I wanted to find which of 9 crystals of space group P-62m that contain platinum has an elastic constant C12 of 77.0 GPa, within 6.0 GPa, calculating the elastic constant C12 for one candidate at a time with PET-OMat-S in UPET 0.3.1.

The formation energy of each candidate is known from earlier calculations and is listed below.

```
candidate    formation energy (eV/atom)
PdPtGe                          -0.4878
Pd3Pt3Si2Ge                     -0.6218
Ti3Pt3Si2Ge                     -0.8714
PdPtSi                          -0.7170
Co2NiPtAs2                      -0.0583
YMgPt                           -0.9640
VPtSi                           -0.6180
GaPt2                           -0.4607
Pt6Si2Ge                        -0.5171
```

I guide the choice by a trend seen in earlier results for crystals of space group P-62m that contain platinum: those with a higher formation energy mostly have a higher elastic constant C12.

Starting candidate: PdPtGe, result 162.8 GPa. To bring the value down, I picked YMgPt, with a lower formation energy (-0.9640 eV/atom), and got 63.0 GPa. A straight line through the last two results puts the target at a formation energy of about -0.8972 eV/atom. Of the remaining candidates, Ti3Pt3Si2Ge comes nearest (-0.8714 eV/atom), and it gave 138.3 GPa. After three runs, I am ending the search without a match. Based on the results so far and the rule guiding the search, the crystal I am looking for should have a formation energy between -0.9640 eV/atom and -0.8714 eV/atom, but none of the untried candidates falls in that range. The closest result was that of YMgPt, with 63.0 GPa.